# Tuning the transverse speed of sound of ScSb (rock salt) by share of Sb replaced by Bi

For ScSb (rock salt), we seek the share of Sb replaced by Bi giving a transverse speed of sound of 2.56 km/s, with a tolerance of 0.03 km/s, from PBEsol calculations carried out in VASP. Calculations are available only at 0, 25, 50, 75 and 100 %.

A first run at 50 % returns 2.23 km/s. Since the result falls short of the target and the direction of change is not yet known, a second run follows at 75 %, yielding 2.11 km/s.

The last step went the wrong way, so we try 0 % on the other side. This gives 2.58 km/s. The target of 2.56 km/s is thus met within the tolerance, and the search stops here.